Calculations with Tersoff in LAMMPS were used to determine at which strain along [111] under uniaxial stress the volume per atom of GaAs (zinc blende) comes to 22.831 Å³, within 0.020 Å³. Runs are available at 0, +1.2, +2.4 and +3.6 % and at no other settings, which means the setting in question can only be one of these.

The initial run is made at 0 % and gives 22.578 Å³.

It is known that stretching a crystal usually gives it more volume. With the current value too low, this pointed the search toward +1.2 %, and the run there gave 22.698 Å³.

From a straight line through the last two runs, the target should be reached at about +2.5 %. The next run is therefore made at +2.4 %, the nearest setting available, and gives 22.831 Å³.

That is close enough to 22.831 Å³ to fall within the tolerance, and no further runs were needed.